We sought the biaxial strain in the (0001) plane at which the mean nearest-neighbour distance of Zr3Mo3Bi2 (R32) reaches 2.7716 Å, within 0.0020 Å. The mean nearest-neighbour distance was calculated with PBE in VASP 6.6.1. Only -3, -2, -1 and 0 % are available as settings for the runs.

Starting at 0 %, we obtain 2.7859 Å. The current result is too high. Because stretching a crystal usually moves its atoms apart, the search moved to -1 %, which gave 2.7764 Å. The target was not yet reached, so we went on to -2 %. It gives 2.7677 Å. No setting met the tolerance. The target of 2.7716 Å lies between the results for -2 % and -1 %, which are neighbouring settings, but neither result is close enough. The closest is -2 %, with 2.7677 Å. A straight line between the two results reaches the target at about -1.6 %.